At which share of Ru replaced by Co does the net spin moment per atom of TiNbRu2 (P4/mmm) equal 0.37 μB, within 0.02 μB? PBEsol calculations in VASP 6.6.1 are used to answer this. Runs are available at 25, 50, 75 and 100 % and at no intermediate or further settings.

The first run, at 100 %, gives 0.60 μB.

With the first run at the edge of the range giving too high a value, the search could only move in one direction. 50 % was therefore used next and gave 0.38 μB.

This meets the target within the tolerance. The search stops here, with two runs made in total.